Calculations with PBE in VASP were used to determine the thickness of a film with (10-10) faces at which the mean nearest-neighbour distance of TaSiC2 (P6_3mc) reaches 1.9288 Å, within 0.0020 Å. No settings other than 5.6, 8.3, 11.1 and 13.9 Å were considered in the calculations.

The search is started at 5.6 Å, where 1.8931 Å is obtained. The extreme setting used first gave too low a value. Consequently, only the settings on one side were left to be tried, and the run with 8.3 Å followed, yielding 1.9177 Å. The last step went the right way but not far enough, so 11.1 Å, further on, is taken next. It gives 1.9286 Å. The deviation from the target is within the tolerance. The search was therefore closed.

The runs are summarized in the following table in the order in which they were made.

```
thickness (Å)	mean nearest-neighbour distance (Å)
5.6	1.8931
8.3	1.9177
11.1	1.9286
```